Determination of the biaxial strain in the (010) plane at which AlGa6InN8 (Pm) reaches a target volume per atom

Target: volume per atom of AlGa6InN8 (Pm) equal to 11.63 Å³, tolerance 0.02 Å³. Variable: biaxial strain in the (010) plane. Method: r2SCAN. Program: the unnamed code. Runs are available only at the following settings: -1, -0.5, 0, +0.5 and +1 %.

The initial calculation at 0 % yields 11.72 Å³. As stretching a crystal usually gives it more volume, a value that is too high indicates on which side to continue. The next run uses -1 % and yields 11.57 Å³. From a linear estimate the target lies at about -0.60 %. At -0.5 %, the nearest available setting, the value is 11.64 Å³. The result agrees with the target of 11.63 Å³ within the tolerance. The search is complete after three runs.